The mean nearest-neighbour distance of BaTiO3 (cubic perovskite) as a function of pressure

The aim was to find the pressure at which BaTiO3 (cubic perovskite) has a mean nearest-neighbour distance of 2.1099 Å, to within 0.0030 Å, using rigid-ion Morse calculations in LAMMPS 22 Jul 2025. The available runs are restricted to 0, 4, 8, 12 and 16 GPa, and intermediate settings were not computed.

Starting at 0 GPa, we obtain 2.1671 Å. Given that pressure usually brings the atoms closer together, a value that is too high points toward 4 GPa, and the run there gave 2.1503 Å.

From a straight line through the two latest points, the target should lie at about 13.6 GPa. The closest setting, 12 GPa, gives 2.1217 Å. A linear estimate from the last two runs points to about 15.3 GPa. We used 16 GPa, as near to this as possible, and found 2.1092 Å. This is within the tolerance, which ends the search after four runs.